# Identification of a crystal with a specified shear modulus among crystals of the NiAs type

Among 8 crystals of the NiAs type, one with a shear modulus of 35.20 GPa, within 1.00 GPa, is sought. The shear modulus is calculated for one candidate at a time at the PBEsol level with the unnamed code. The following table lists the candidates together with their formation energy, taken from earlier calculations.

| candidate | formation energy (eV/atom) |
|---|---|
| PtBi | -0.26 |
| PtSb | -0.41 |
| AlP | -0.41 |
| PtAs | -0.26 |
| AuSn | -0.21 |
| ThBi | -0.50 |
| PtSn | -0.60 |
| InAu | -0.23 |

Candidates are selected on the basis that, for crystals of the NiAs type, earlier results mostly link a higher formation energy with a lower shear modulus.

AuSn is calculated first and gives 23.29 GPa.

A lower formation energy is sought next because the value is too low, and PtSb, with a formation energy of -0.41 eV/atom, gives 35.04 GPa.

With this value, the target of 35.20 GPa is reached, and this crystal was taken as the answer after two runs.